## How I found the pressure for a chosen longitudinal speed of sound in Mg2Ge (antifluorite)

I wanted to find the pressure at which Mg2Ge (antifluorite) has a longitudinal speed of sound of 6.087 km/s, give or take 0.020 km/s, and used PBEsol in Quantum ESPRESSO to get there. For this I'm restricted to runs at 0, 1.5, 3 and 4.5 GPa.

First I tried 0 GPa. That gives 5.923 km/s. A run at one limit of the range gave a value that is too low. The search can only move inward from there. Next comes 1.5 GPa, with a result of 6.089 km/s. Since this is within the tolerance, I ended the search here. An interpolation between the runs puts the exact value of 6.087 km/s at about 1.48 GPa.